# Solving for the pressure at which AlAs (zinc blende) reaches a target volume per atom

At which pressure does the volume per atom of AlAs (zinc blende) come to 21.604 Å³, within 0.090 Å³? We answer this with PBEsol calculations in GPAW 26.7.0. Only the following settings can be computed: 0, 2, 4 and 6 GPa.

At 0 GPa, the first run yields 22.965 Å³. The value so far is too high. We know that pressure lowers the volume per atom. The next setting is therefore 4 GPa. It gives 21.851 Å³. The value moved toward the target but fell short of it. We go further, to 6 GPa. The result is 21.385 Å³. The target 21.604 Å³ lies between the results for 4 GPa and 6 GPa. No setting exists between these two. Neither result is within the tolerance. The best available is 6 GPa, giving 21.385 Å³. A line through both results meets the target at roughly 5.1 GPa.

The runs are summarized in the following table. They appear in the order in which they were carried out.

```
pressure (GPa),volume per atom (Å³)
0,22.965
4,21.851
6,21.385
```